### Which of the crystals that contain molybdenum meets a Young's modulus target

Target Young's modulus 224.54 GPa, tolerance 10.00 GPa, among 13 crystals that contain molybdenum. Calculations one candidate at a time, MACE-MPA-0 in MACE. Volume per atom of each candidate, from earlier calculations:

| candidate | volume per atom (Å³) |
|---|---|
| WMo7N8 (P3m1) | 9.9 |
| TiRu6Mo (P-6m2) | 14.4 |
| RuW3Mo2 (Amm2) | 15.5 |
| Mo3Si4Ge2 (C2) | 14.1 |
| ZrMo2N3 (Cmc2_1) | 11.0 |
| Ti2WMoC2 (P3m1) | 12.4 |
| Co4WMo (F-43m) | 12.0 |
| TiTaMo2 (P2/m) | 16.4 |
| Fe3MoGe4 (R3) | 13.6 |
| OsMoTe2Se2 (P2/m) | 21.9 |
| TaMoC2 (P-3m1) | 11.1 |
| W2MoSi5Ge (Cm) | 13.8 |
| TaNbMo2 (Cmm2) | 16.9 |

Guide for the search: in crystals that contain molybdenum, earlier results pair a larger volume per atom mostly with a lower Young's modulus. The first candidate, OsMoTe2Se2, gives 107.55 GPa. Being below the target, this result points to a crystal with a smaller volume per atom. TaNbMo2, whose volume per atom is 16.9 Å³, gives 219.25 GPa. This crystal is the one sought. Search complete.